This brief looks for the biaxial strain in the (0001) plane at which ZnSe (P6_3mc) has a volume per atom of 23.683 Å³, to within 0.050 Å³. The calculations use Stillinger-Weber and are run with LAMMPS. For reference, the available settings are 0, +1.2, +2.4 and +3.6 %, and no others.

The first run, at +2.4 %, gives 23.409 Å³. The value so far is too low. Since stretching a crystal usually gives it more volume, the next run moves to +3.6 %, which gives 23.714 Å³. The result meets the target within the tolerance, which ends the search after two runs. For reference, interpolating the results gives about +3.48 % as the setting for exactly 23.683 Å³.